# Screening crystals that contain germanium by band gap

The aim is to find, among 12 crystals that contain germanium, one with a band gap of 2.83 eV, give or take 0.20 eV. Candidates are calculated one by one with LAK in VASP. The geometries come from an earlier relaxation with PBEsol. The table below gives the known mean atomic mass of each candidate.

| candidate | structure | mean atomic mass (u) |
|---|---|---|
| CuAg5Ge2 | Pm | 93.5 |
| In2SiGeO7 | Cm | 40.2 |
| HfGeO4 | P-6m2 | 52.5 |
| Hf2SiGeO8 | I-4 | 48.8 |
| Zr2HfGeO8 | Amm2 | 46.8 |
| MgNi4Ge | P-6m2 | 55.3 |
| PdPt3Si2Ge2 | Pm | 111.6 |
| GeSnO4 | P-6m2 | 42.6 |
| Rb4GeS4 | P-43m | 60.3 |
| HfGeO4 | P2_1/m | 52.5 |
| HfGeO4 | I4_1/a | 52.5 |
| Ni2SiGe | Pmc2_1 | 54.5 |

Among crystals that contain germanium, a higher mean atomic mass has mostly gone with a smaller band gap in earlier results. That is used here to pick candidates.

We start with HfGeO4 (P-6m2). Its band gap comes out at 4.68 eV. Above target. Next is Rb4GeS4, chosen for its higher mean atomic mass (60.3 u), and it gives 2.86 eV. This crystal fits the target, and the search ends here.